Searching crystals that contain strontium for a target band gap

Out of 12 crystals that contain strontium, we look for one with a band gap of 2.5 eV, within 0.2 eV, and compute the band gap one candidate at a time with rSCAN in VASP.

Earlier calculations already give the formation energy of each candidate, so we list them here.

```json
[
  {"candidate": "Sr2NbPbO6", "structure": "P4/mmm", "formation energy (eV/atom)": -2.490},
  {"candidate": "BaSrZr2O6", "structure": "R3m", "formation energy (eV/atom)": -3.626},
  {"candidate": "BaSrHf2O6", "structure": "Fm-3m", "formation energy (eV/atom)": -3.742},
  {"candidate": "Sr2ScNbO6", "structure": "Pmm2", "formation energy (eV/atom)": -3.404},
  {"candidate": "SrAl2SnO6", "structure": "P4/mmm", "formation energy (eV/atom)": -2.571},
  {"candidate": "SrSn3Te4", "structure": "Pm-3m", "formation energy (eV/atom)": -0.679},
  {"candidate": "NaSr2AsI2", "structure": "P-6m2", "formation energy (eV/atom)": -1.578},
  {"candidate": "SrSi2Ge2", "structure": "P-3m1", "formation energy (eV/atom)": -0.120},
  {"candidate": "Sr2TiNbO6", "structure": "P4/mmm", "formation energy (eV/atom)": -3.274},
  {"candidate": "BaSrTi2O6", "structure": "Fm-3m", "formation energy (eV/atom)": -3.456},
  {"candidate": "BaSrTi2O6", "structure": "R3m", "formation energy (eV/atom)": -3.457},
  {"candidate": "SrSnO3", "structure": "I4/mcm", "formation energy (eV/atom)": -2.516}
]
```

Earlier results for crystals that contain strontium show that those with a higher formation energy mostly have a smaller band gap. We use that to pick which candidate to try.

We start with BaSrTi2O6 (Fm-3m), and its band gap comes out at 2.2 eV. That is too low, so we pick a crystal with a lower formation energy: BaSrHf2O6, at -3.742 eV/atom, which gives 4.3 eV. If we draw a straight line through the last two points, the target sits near a formation energy of -3.497 eV/atom. The closest remaining candidate is BaSrTi2O6 (R3m), at -3.457 eV/atom, and it gives 2.4 eV. That matches what we want, so this crystal is our answer.